# Identification of a crystal with a given volume per atom among crystals that contain tantalum

The search concerned 15 crystals that contain tantalum. A volume per atom of 8.5 Å³, with a tolerance of 0.3 Å³, was to be found, and the candidates were calculated one at a time at the HSE06 level with the unnamed code.

The mean atomic mass, already known for each candidate, is listed in the following table.

\begin{tabular}{lrr}
\hline
candidate & structure & mean atomic mass (u) \\
\hline
Ta2Al3Pt & P6\_3/mmc & 106.32 \\
HfTaMoC3 & Imm2 & 81.90 \\
TaVB4 & Pmma & 45.86 \\
TaPd & CsCl type & 143.69 \\
Ta3WSi2 & Fmm2 & 130.48 \\
TaAl3 & I4/mmm & 65.47 \\
ScTaO4 & P2/c & 48.32 \\
Ta4W5 & P-3m1 & 182.56 \\
HfTaSi & P4/nmm & 129.17 \\
TaAlN & P4/nmm & 73.98 \\
Y2TaP3O & Immm & 66.81 \\
TaV6 & I4/mmm & 69.51 \\
TaNb2In & P2/m & 120.40 \\
Ta2Al3Rh & P6\_3/mmc & 90.96 \\
Rb2KTa2NbO9 & P3m1 & 53.92 \\
\hline
\end{tabular}

Since, for crystals that contain tantalum, a higher mean atomic mass has mostly been accompanied by a larger volume per atom in earlier results, candidates are chosen with this in view.

Rb2KTa2NbO9 was calculated first, yielding a volume per atom of 13.2 Å³. Since the last result was too high, a candidate with a lower mean atomic mass was taken. For TaVB4 (45.86 u), 8.4 Å³ was obtained. This crystal is therefore the one that was sought, and the search is ended.